This section searches 11 crystals of two elements for one with a Debye temperature of 503.7 K. A deviation of 30.0 K is allowed. Each candidate is calculated separately with AM05 in Quantum ESPRESSO. Earlier calculations provide the mean nearest-neighbour distance of all candidates. These values are listed below.

| candidate | structure | mean nearest-neighbour distance (Å) |
|---|---|---|
| CdO | zinc blende | 2.20 |
| Ir2P | antifluorite | 2.39 |
| WO3 | ReO3 type | 1.91 |
| ScN | rock salt | 2.24 |
| BP | zinc blende | 1.96 |
| ZrO2 | fluorite | 2.19 |
| SnSe | rock salt | 2.98 |
| LiPt | CsCl type | 2.52 |
| WO3 | P4/nmm | 1.83 |
| ScAs | rock salt | 2.71 |
| InN | rock salt | 2.33 |

The choice of candidate follows earlier results. For crystals of two elements, the Debye temperature mostly falls as the mean nearest-neighbour distance rises.

First, Ir2P is calculated. The result is 350.5 K. This result is too low. So the next candidate should have a smaller mean nearest-neighbour distance. I chose ZrO2, with a mean nearest-neighbour distance of 2.19 Å. It gives 631.8 K. I drew a straight line through the last two results. It meets the target at a mean nearest-neighbour distance of roughly 2.28 Å. ScN is nearest to this, with 2.24 Å, and gives 903.2 K. The rule of thumb did not work for ScN. Its result moved away from the target. Clearly, the mean nearest-neighbour distance is not the only factor. The search goes on. Since the value is too high, the search moves to a larger mean nearest-neighbour distance. The next candidate is InN, with 2.33 Å. It gives 492.9 K. This crystal meets the target. No further candidates need to be checked.